Calculations with PBEsol in the unnamed code are used to determine the biaxial strain in the (110) plane at which GaRu (CsCl type) has an electron mean free path at 300 K of 5.81 nm, to within 0.07 nm. Calculations are available only at the following settings: -1, 0, +1 and +2 %.

A first calculation at 0 % gives a value of 5.58 nm. That falls short of the target. To learn which way the value moves, a second run is made at +1 %, yielding 5.13 nm. Since the value moved in the wrong direction, we turn to -1 %, on the opposite side, which gives 5.78 nm. With 5.78 nm at -1 %, the target is met, and the search is complete after three runs.